**The band gap of crystals of space group P3m1 that contain sulfur and the search for a target value**

Which of 15 crystals of space group P3m1 that contain sulfur has a band gap of 1.7 eV, within 0.1 eV? This is found by calculations with PBE+D3 in SIESTA, one candidate at a time.

For each candidate, mean nearest-neighbour distance has already been calculated. The results are given in the table.

```
candidate,mean nearest-neighbour distance (Å)
MgZn3Se2S2,2.40
Al4Se3S,2.44
ZnCdSeS,2.44
Ga4TeSeS2,2.47
MgCd5Se4S2,2.57
In4TeSeS2,2.68
Hg4TeSeS2,2.64
Cd5SnSe4S2,2.62
SnSeS,2.68
Zn3In2S6,2.38
Cd5HgSe4S2,2.59
Ga4Se3S,2.46
In4TeSe2S,2.71
Hg8Te2Se3S3,2.64
ZnCd5Se4S2,2.54
```

For crystals of space group P3m1 that contain sulfur, earlier results indicate that a larger mean nearest-neighbour distance mostly goes with a smaller band gap. The candidates are chosen with this in mind.

The search begins with Hg4TeSeS2. It gives 0.0 eV.

The result is too low. A smaller mean nearest-neighbour distance is therefore sought. MgZn3Se2S2 is chosen (2.40 Å), and it gives 1.7 eV.

This is the crystal that was looked for, and the search ends.